Which of 8 crystals that contain titanium has a density of 5.5 g/cm³, within 0.1 g/cm³? The density is calculated one candidate at a time with SevenNet-l3i5+D3(BJ) in SevenNet. The mean atomic mass of each candidate is already known. It is listed below.

```
candidate	structure	mean atomic mass (u)
Ca2TiSnO6	P4/mmm	34.27
TiSiO4	P-6m2	23.32
SrTiO3	R3m	36.70
Hf3TiO8	I-42m	59.28
TiSi3O8	C2	21.68
TiSiO4	R-3m	23.32
Ti2Si3C5	R3m	24.00
Ti2GeSnO8	Immm	34.59
```

The choice is guided by earlier results for crystals that contain titanium. In these, the density is mostly higher where the mean atomic mass is higher.

The first candidate is Ti2Si3C5. Its density comes out at 3.6 g/cm³. The value is below the target, so we pick a higher mean atomic mass. Ca2TiSnO6 has 34.27 u and gives 4.6 g/cm³. To bring the value up, a crystal with a higher mean atomic mass is chosen. This is SrTiO3 (36.70 u), which gives 5.1 g/cm³. The result falls short of the target. We move to Hf3TiO8, with a higher mean atomic mass of 59.28 u, and get 9.1 g/cm³. The search stopped after four runs. According to the results and the search rule, the wanted mean atomic mass lies between 36.70 u and 59.28 u. No untried candidate has a mean atomic mass in this range. The closest result was 5.1 g/cm³, for SrTiO3.